### Finding a crystal with a wanted maximum zone-centre phonon frequency without LO shift among crystals of four elements

Which of 10 crystals of four elements has a maximum zone-centre phonon frequency without LO shift of 257.62 cm⁻¹, within 20.00 cm⁻¹? We calculate the maximum zone-centre phonon frequency without LO shift for one candidate at a time with SevenNet-l3i5 in SevenNet. Each candidate's mean nearest-neighbour distance, taken from earlier calculations:

```json
[
  {"candidate": "CaHf2SnO6", "structure": "Amm2", "mean nearest-neighbour distance (Å)": 2.076},
  {"candidate": "KLaTi2O6", "structure": "Fm-3m", "mean nearest-neighbour distance (Å)": 2.129},
  {"candidate": "Ti2SnPbO6", "structure": "R-3", "mean nearest-neighbour distance (Å)": 2.001},
  {"candidate": "Sc3Hf2N3O4", "structure": "Immm", "mean nearest-neighbour distance (Å)": 2.053},
  {"candidate": "Si5Ge2SnC4", "structure": "Cm", "mean nearest-neighbour distance (Å)": 2.024},
  {"candidate": "Li2Al3AuO6", "structure": "C2/m", "mean nearest-neighbour distance (Å)": 1.898},
  {"candidate": "CoNiCuPt", "structure": "Pmmm", "mean nearest-neighbour distance (Å)": 2.577},
  {"candidate": "Sc2Ge2Te4S", "structure": "Cm", "mean nearest-neighbour distance (Å)": 2.702},
  {"candidate": "NiPt5Si2Ge2", "structure": "Cm", "mean nearest-neighbour distance (Å)": 2.469},
  {"candidate": "Sc2RuBiO6", "structure": "R3", "mean nearest-neighbour distance (Å)": 2.090}
]
```

Earlier results for crystals of four elements link the two properties: a larger mean nearest-neighbour distance usually means a lower maximum zone-centre phonon frequency without LO shift. We use this to choose.

1. We start with Si5Ge2SnC4, which gives 718.12 cm⁻¹.
2. The value is too high. Next comes CoNiCuPt, whose mean nearest-neighbour distance is larger, at 2.577 Å. It gives 247.88 cm⁻¹.

This crystal fits. No further candidate is needed.